### Screening crystals that contain tellurium for a target bulk modulus

This search looks among 14 crystals that contain tellurium for one with a bulk modulus of 38.99 GPa, within 2.00 GPa. Candidates are calculated one by one with PBE in the unnamed code.

The table below shows the volume per atom for each candidate. The values come from earlier calculations.

```
candidate          volume per atom (Å³)
Cd4Hg2TeS5 (P3m1)                  27.8
ZnHg2TeS2 (Imm2)                   27.5
CdHgTeS (P3m1)                     31.3
Cd6TeSe2S3 (P31m)                  28.8
RuTe2 (Pa-3)                       22.5
Zn6Te3Se2S (P31m)                  25.9
Mg2Hg2TeSe2S (Pm)                  29.3
Tl2Te5 (I4/m)                      37.7
Ga4Te5S (P1)                       31.7
MgPb2TeSe2 (Immm)                  28.7
ZrSnTe (P4/nmm)                    24.7
Ge4Te2SeS (P2/m)                   24.2
MgPb4Te2Se3 (R3m)                  30.2
Mg6Te2SeS3 (P31m)                  27.1
```

For crystals that contain tellurium, earlier results link the volume per atom and the bulk modulus. A larger volume per atom mostly means a lower bulk modulus. The choice of candidates follows this rule. The search begins with Ga4Te5S. Its bulk modulus is 21.44 GPa. Since the value is too low, we move to a smaller volume per atom. The candidate is Cd6TeSe2S3 (28.8 Å³), which gives 46.08 GPa. A straight line through the last two results puts the target at a volume per atom of about 29.6 Å³. Of the candidates left, Mg2Hg2TeSe2S comes nearest, with 29.3 Å³. It gives 41.59 GPa. This is too high, so the next candidate has a larger volume per atom: MgPb4Te2Se3, with 30.2 Å³. It gives 45.00 GPa. Against the rule of thumb, MgPb4Te2Se3 gives a value further from the target. The volume per atom does not tell the whole story. We continue. Since the value is too high, we move to a larger volume per atom. The candidate is CdHgTeS (31.3 Å³), which gives 39.58 GPa. This is the crystal we were looking for. No more candidates are needed.